Which of the crystals of space group Cmm2 meets a target maximum zone-centre phonon frequency without LO shift

This search uses PET-OMat-S in UPET 0.3.1 to calculate the maximum zone-centre phonon frequency without LO shift of 15 crystals of space group Cmm2, one at a time, until one comes to 196 cm⁻¹ within 20 cm⁻¹.

For every candidate, earlier calculations provide the mean nearest-neighbour distance, listed below.

| candidate | mean nearest-neighbour distance (Å) |
|---|---|
| HfTiTa2O8 | 2.0198 |
| Nb5W3 | 2.7862 |
| Mg3Zn3Cd2S8 | 2.4257 |
| TaNbNiMo3 | 2.6371 |
| Mg3HgSe2S2 | 2.5260 |
| ZrFe3Mo3Sn6 | 2.7757 |
| Co5Ir3 | 2.4982 |
| MgCd3Se2S2 | 2.5519 |
| Fe7CoB4 | 2.1419 |
| Ni3Pd5 | 2.6126 |
| TiTa2NbO8 | 2.0017 |
| Ca2MgHgI2N2 | 2.3775 |
| NiCu3Se2S2 | 2.2772 |
| Al5Co3Cu4 | 2.3665 |
| Hf2TiWO8 | 2.0292 |

For crystals of space group Cmm2, earlier data suggest the mean nearest-neighbour distance and the maximum zone-centre phonon frequency without LO shift mostly move in opposite directions: a larger mean nearest-neighbour distance usually means a lower maximum zone-centre phonon frequency without LO shift. This steers the search. The search opens with Fe7CoB4, and the result is 547 cm⁻¹. The result is above the target. Moving to a larger mean nearest-neighbour distance, we try Ni3Pd5 (2.6126 Å), which gives 243 cm⁻¹. Joining the last two results with a straight line suggests a mean nearest-neighbour distance near 2.6854 Å. Among those left, TaNbNiMo3 is nearest with 2.6371 Å. It comes out at 245 cm⁻¹. Contrary to the rule of thumb, TaNbNiMo3 moved the result away from the target. Other factors besides mean nearest-neighbour distance are at work, so the search continues. Since the value lies above the target, we choose a larger mean nearest-neighbour distance and calculate ZrFe3Mo3Sn6 (2.7757 Å), which gives 260 cm⁻¹. Here the rule of thumb fails: ZrFe3Mo3Sn6 lands further from the target. Mean nearest-neighbour distance is clearly only part of the picture. The search continues. Since the value lies above the target, we move to a larger mean nearest-neighbour distance and take Nb5W3, at 2.7862 Å. It yields 209 cm⁻¹. This crystal meets the target, so the search is done.